## Finding the strain along [0001] under uniaxial stress that gives SiC (wurtzite) a set basal-plane lattice thermal conductivity at 300 K

The aim is to find the strain along [0001] under uniaxial stress that gives SiC (wurtzite) a basal-plane lattice thermal conductivity at 300 K of 436.7 W/(m K), to within 6.0 W/(m K). We run calculations with PET-MAD-S 1.6 in UPET to find it. Only the following settings are possible for the runs: -2.4, -1.2, 0, +1.2 and +2.4 %.

We start at 0 %. The result is 491.2 W/(m K). This is above the target. We cannot yet tell which way to move. A second run at -2.4 % gives 571.7 W/(m K).

A linear estimate from the last two runs gives about +1.6 %. The closest setting we have is +1.2 %. The run there gives 448.7 W/(m K). The direction was right, but the step was too small. A run at +2.4 %, further along, gives 416.5 W/(m K). The settings +1.2 % and +2.4 % are neighbours. The target of 436.7 W/(m K) lies between their results. Neither result is within the tolerance. The closest one is +1.2 %, with 448.7 W/(m K). A straight line between the two results reaches the target at about +1.6 %.

Table of all runs, in the order they were carried out:

| strain (%) | basal-plane lattice thermal conductivity at 300 K (W/(m K)) |
|---|---|
| 0 | 491.2 |
| -2.4 | 571.7 |
| 1.2 | 448.7 |
| 2.4 | 416.5 |